The question considered is which biaxial strain in the (010) plane brings the density of TaNbAsP (Imm2) to 10.021 g/cm³, with a tolerance of 0.020 g/cm³. It is answered by PBEsol calculations in GPAW. Results exist for the settings -3.6, -2.4, -1.2 and 0 % only. Intermediate settings were not computed.

The first run, at 0 %, gives 9.659 g/cm³.

As stretching a crystal usually lowers its density, and the value obtained so far was too low, the search continued with −1.2 %. The result was 9.780 g/cm³.

A straight line through the last two runs reaches the target at about −3.6 %. The nearest available setting is −3.6 %, which gives 10.028 g/cm³.

This value lies within the tolerance of the target, and the search stops after three runs.

A complete list of the runs described above follows, arranged in the order of execution.

| strain (%) | density (g/cm³) |
|---|---|
| 0 | 9.659 |
| −1.2 | 9.780 |
| −3.6 | 10.028 |